### GaCdCu (Pmmm): finding the biaxial strain in the (001) plane that gives a chosen volume per atom

This section determines the biaxial strain in the (001) plane at which GaCdCu (Pmmm) attains a volume per atom of 17.795 Å³, with a tolerance of 0.030 Å³. All runs use PET-MAD-S 1.6 in UPET. Runs are possible at -2.25, -1.5, -0.75 and 0 % and at no other setting.

At −1.5 %, the calculation yields 17.575 Å³. The current value is too low. Since stretching a crystal usually gives it more volume, the setting should move accordingly. The next run uses −0.75 %. Its value is 17.724 Å³. The value moved toward the target without reaching it. We therefore go on to 0 %, which yields 17.886 Å³. Between the neighbouring settings −0.75 % and 0 %, the result passes the target of 17.795 Å³. Neither setting comes within the tolerance. The closest value belongs to −0.75 % and is 17.724 Å³. An estimate by straight-line interpolation gives about −0.42 % for the target.

For reference, the next table records every run in this section. The rows follow the order in which the runs were made.

```
strain (%)  volume per atom (Å³)
−1.5                      17.575
−0.75                     17.724
0                         17.886
```